Among 16 crystals that contain zirconium, one is sought whose formation energy is −1.914 eV/atom within 0.100 eV/atom. Calculations with LDA in Quantum ESPRESSO 7.5 are run on one candidate after another.

We have the volume per atom for all candidates from earlier calculations. They are listed here.

```
candidate       structure  volume per atom (Å³)
Zr2HfMoN4            Pmm2                  11.0
ZrHfTi2Si4             Pm                  15.4
ZrTiN2               P3m1                  10.3
Zr2GeSnO8            Immm                  11.5
Ba2ZrTiO6           Fm-3m                  13.2
ZrS             NiAs type                  16.8
ZrTiN2              P-6m2                  10.3
ZrHf2N2               R3m                  13.4
ZrSe            NiAs type                  18.9
BaNaZrBiO6          F-43m                  14.0
ZrMoSi2              R-3m                  16.6
ZrHf2Nb3N6           P3m1                  10.8
ZrTa3Si4             Pmm2                  15.8
Zr2HfTaNb4W4         Pmm2                  18.0
ZrV2          cubic Laves                  15.4
ZrHfCN                R3m                  11.8
```

For crystals that contain zirconium, the volume per atom and the formation energy have mostly risen together in earlier results. So we pick candidates with that in mind.

We start with Zr2GeSnO8 and get −2.831 eV/atom. That is too low, so next is a crystal with a larger volume per atom. This is ZrHf2N2, at 13.4 Å³, and it gives −1.839 eV/atom. This is the crystal we were looking for, so the search stops here.